Selecting by bulk modulus among crystals of two elements

Among 14 crystals of two elements, I wanted to find one with a bulk modulus of 180.2 GPa, allowing 7.0 GPa. Rather than calculating all of them, I computed the bulk modulus with RPBE in SIESTA for one candidate after another.

For each candidate I already have the formation energy from previous calculations, which the following table lists.

```
candidate             formation energy (eV/atom)
Sr3In (Fm-3m)                            -0.2468
AlSb (zinc blende)                       -0.2193
ZrC (rock salt)                          -0.9506
Al2O3 (R-3c)                             -2.8189
Mg5Cd (P-62m)                            -0.0521
GaAs (NiAs type)                         -0.0071
MgCd3 (P-6m2)                            -0.0336
MgPb3 (P-6m2)                            -0.0056
SiC (zinc blende)                        -0.2318
Hf2Co (antifluorite)                     -0.0336
AgAu (P4/mmm)                            -0.0588
ZrC (NiAs type)                          -0.7774
HfN (wurtzite)                           -1.3291
GaAs (wurtzite)                          -0.3700
```

My choice is guided by earlier results for crystals of two elements, in which those with a higher formation energy mostly show a lower bulk modulus.

The first candidate is MgPb3, with a bulk modulus of 32.3 GPa. Too low. The next choice is therefore HfN, with a lower formation energy of -1.3291 eV/atom. Its result is 180.2 GPa. That matches the target of 180.2 GPa, and the search among the crystals is complete.